The target was a density of 3.089 g/cm³ for SiGeSnS6 (Cc), within 0.020 g/cm³, reached by varying the pressure. The calculations used PBE in VASP 6.6.1. Runs were possible only at 0, 1, 2 and 3 GPa.

Run 1 was made at 2 GPa and gave 3.226 g/cm³.

The value so far was too high. Since pressure raises the density, the next run used 1 GPa, which gave 3.098 g/cm³.

The result fell inside the tolerance, so no further runs were made. The search took two runs.